# Adjustment of number of layers for a prescribed band gap of MoS2 (P6_3/mmc)

For MoS2 (P6_3/mmc), the number of layers is to be found at which the band gap equals 0.97 eV to within 0.05 eV. The question is answered by calculations with LDA, using FLEUR MaX-R8.1. The crystal structures had been relaxed with PBE+D3(BJ) before these calculations. No settings other than 1, 2, 3 and 5 layers were considered in the calculations.

A first run is made at 5 layers. It gives 0.80 eV. The extreme setting used first gave too low a value. Consequently, only the settings on one side were left to be tried, and the run with 3 layers followed, yielding 0.95 eV. The target 0.97 eV is thereby reached within the tolerance, and no further runs were made.